## Target density for FeCo (Imma): search over biaxial strain in the (001) plane

The search looks for the biaxial strain in the (001) plane that brings the density of FeCo (Imma) to 8.84 g/cm³ within 0.01 g/cm³, using PBEsol calculations in VASP 6.6.1. Only the settings -0.8, 0, +0.8 and +1.6 % are available for runs.

The first run, at +0.8 %, gives 8.65 g/cm³. With the value too low, the search moves toward 0 % because stretching a crystal usually lowers its density. That run gives 8.74 g/cm³. From a straight line through the last two results, the target lies near -0.89 %. At -0.8 %, the closest available setting, the result is 8.84 g/cm³. The result lies within the tolerance of the target, and the search stops after three runs.